Setting the mean nearest-neighbour distance of Fe2BiSbO6 (R3) by biaxial strain in the (0001) plane

The aim here is to find the biaxial strain in the (0001) plane at which Fe2BiSbO6 (R3) has a mean nearest-neighbour distance of 1.9712 Å, give or take 0.0008 Å. Each run uses PBEsol in VASP. The available settings are limited to -1.5, -0.75, 0, +0.75 and +1.5 %.

We start at 0 %, which gives 1.9792 Å. -0.75 % comes next, because the value is too high and stretching a crystal usually moves its atoms apart. This run gives 1.9752 Å. Drawing a straight line through the last two results puts the target near -1.50 %. We run the nearest available setting, -1.5 %, and get 1.9712 Å. This is close enough to 1.9712 Å, and the search ends.